I was looking for one among 9 crystals of space group I-42m that contain tellurium with a lattice parameter c of 12.4872 Å, to within 0.0400 Å. Each candidate was calculated in turn in CP2K using PBE. The mean atomic mass of each candidate was already known and is listed below.

```
candidate   mean atomic mass (u)
Mg4TeSe2S                  51.85
ZnCu2SiTe4                 91.37
Li3AsTe4                   75.77
Li3PTe4                    70.27
Li3BiTe4                   92.52
CdCu2SnTe4                108.58
Li3SbTe4                   81.62
Zn4TeSeS2                  66.53
CdCu2PbTe4                119.64
```

For crystals of space group I-42m that contain tellurium, a higher mean atomic mass had mostly gone with a larger lattice parameter c in earlier results. I chose candidates with that in mind.

I started with ZnCu2SiTe4, which gave 12.1035 Å. Too low, so I moved to a higher mean atomic mass and tried CdCu2SnTe4, whose mean atomic mass is 108.58 u. The result was 12.5870 Å. Since the value was too high, I went for Li3BiTe4, with a lower mean atomic mass of 92.52 u. It came out at 12.4868 Å. Since that was close enough to 12.4872 Å, this crystal was the one sought.